## Determination of the pressure giving a set maximum zone-centre phonon frequency without LO shift for NaCoO2 (R-3m)

We seek the pressure that brings the maximum zone-centre phonon frequency without LO shift of NaCoO2 (R-3m) to 584.94 cm⁻¹, within 2.00 cm⁻¹, using PBEsol calculations in VASP. The admissible settings are 0, 2.5, 5, 7.5 and 10 GPa, and no others.

At 0 GPa, the first run gives 576.66 cm⁻¹. Since the first run already sat at an end of the range and came out too low, every remaining candidate lies on one side of it. Next: 2.5 GPa. Result: 585.57 cm⁻¹. The target is 584.94 cm⁻¹, and this result is within the tolerance. Total: two runs. Exact value 584.94 cm⁻¹: at about 2.32 GPa, by interpolation between runs.